Setting the density of Cs2Rb2BrCl3 (P4mm) by means of biaxial strain in the (100) plane

The density of Cs2Rb2BrCl3 (P4mm) depends on the biaxial strain in the (100) plane. The aim is a value of 3.602 g/cm³, within 0.005 g/cm³. The runs use PBE in the unnamed plane-wave code. Calculations are available only at -0.8, 0, +0.8 and +1.6 %.

The first run is at -0.8 %. It gives 3.634 g/cm³.

A result that is too high calls for a change of setting. The change is chosen because stretching a crystal usually lowers its density. 0 % is taken next. It yields 3.600 g/cm³.

This value is close enough to the target. The search is complete.

By interpolation, the setting for exactly 3.602 g/cm³ is about -0.047 %.